### Locating the pressure at which NiAs (NiAs type) attains a given mean nearest-neighbour distance

Calculations with PBEsol in SIESTA are used to locate the pressure at which the mean nearest-neighbour distance of NiAs (NiAs type) reaches 2.41 Å to within 0.01 Å. Runs are limited to 0, 5, 10 and 15 GPa, and no intermediate settings are available.

The initial calculation at 0 GPa yields 2.43 Å. So far the value is too high. It is known that pressure usually brings the atoms closer together. The search therefore moves to 10 GPa, which gives 2.38 Å.

A linear estimate from the last two results places the target near 4.0 GPa. We therefore run at 5 GPa, the closest available setting, and obtain 2.41 Å. With this, the target of 2.41 Å is met within the tolerance, and the search stops here.